At what biaxial strain in the (001) plane does the density of Mo4Se7S (Pm) reach 6.661 g/cm³, within 0.030 g/cm³? To be settled by r2SCAN+D3(BJ) calculations in VASP. We are restricted to -3, -1.5, 0, +1.5 and +3 %. Any other setting cannot be run.

Run 1, at +3 %, gives 6.353 g/cm³. +1.5 % next, because the value is too low and stretching a crystal usually lowers its density. Result: 6.501 g/cm³. A straight line through the last two runs reaches the target at about −0.1 %. Nearest available setting is 0 %, which gives 6.653 g/cm³. The run at 0 %, with 6.653 g/cm³, is close enough to 6.661 g/cm³. Total: three runs.